### Finding a crystal with a given band gap among crystals of space group I-42d

Here it is shown how one of 9 crystals of space group I-42d can be found with a band gap within 0.1 eV of 0.5 eV. Each calculation is made with LDA in FLEUR and covers a single candidate. The structures were not relaxed in these calculations. They had already been relaxed with r2SCAN. Before the search is started, the mean atomic mass is known for every candidate, as shown below.

| candidate | mean atomic mass (u) |
|---|---|
| AlCuS2 | 39 |
| GeSe2 | 77 |
| GaAlP2 | 40 |
| LiAlS2 | 25 |
| CdSiP2 | 51 |
| MgGeAs2 | 62 |
| In2SbAs | 107 |
| CdSiAs2 | 73 |
| LiBS2 | 20 |

Earlier results for crystals of space group I-42d show that those with a higher mean atomic mass mostly have a smaller band gap. This is used to guide the choice of the next candidate.

The calculation is first made for GaAlP2, giving 1.5 eV. The result lies above the target. For this reason MgGeAs2 is taken next, as its mean atomic mass is higher (62 u). A value of 0.6 eV is obtained. Since the result is close enough to the target, 0.5 eV, this crystal is taken as the answer.